Setting the maximum zone-centre phonon frequency without LO shift of GaN (wurtzite) by pressure

We need the pressure that brings the maximum zone-centre phonon frequency without LO shift of GaN (wurtzite) to 713 cm⁻¹, within 3 cm⁻¹. Runs are made with PBEsol in VASP. We can run at 0, 4, 8 and 12 GPa and at no other setting.

Run 1 at 0 GPa gives 677 cm⁻¹.

Run one was made at an extreme setting and came out too low. That leaves settings on one side only. 4 GPa is next, with a result of 695 cm⁻¹.

A straight line through the last two runs reaches the target at about 8.0 GPa. The nearest available setting is 8 GPa. It gives 713 cm⁻¹.

The target was 713 cm⁻¹. This result is within the tolerance, so the search stops.